So, for Al2GaAs3 (I-4m2): which thickness of a film with (100) faces brings its ionisation energy to 5.229 eV, to within 0.006 eV? We'll work it out with PBE, using VASP 6.6.1. The runs are limited to 4, 6, 8 and 10 Å, with nothing in between.

At 10 Å, the result is 5.183 eV.

Too low on the first try, and that was at the end of the range, so there is nothing further in that direction. We go to 8 Å, which comes out at 5.228 eV.

This result meets the target within the tolerance, and with two runs made, we're finished.